## On the biaxial strain in the (100) plane required for a given volume per atom of Si6GeC7 (I-4m2)

At which biaxial strain in the (100) plane does the volume per atom of Si6GeC7 (I-4m2) come to 10.191 Å³, within 0.030 Å³? Calculations with PBE, carried out in VASP 6.6.1, are used to answer this. Calculations can be carried out only at the following settings: -3, -2, -1 and 0 %.

A first run is made at 0 %. It gives 10.730 Å³.

The current value is too high. It is known that stretching a crystal usually gives it more volume, so the search continues with -1 %, which yields 10.549 Å³.

Taking the last two runs and assuming a straight line, the target is expected near -3.0 %. The nearest possible setting is -3 %, and it gives 10.202 Å³.

This lies within the tolerance of the target value, and no further runs are needed.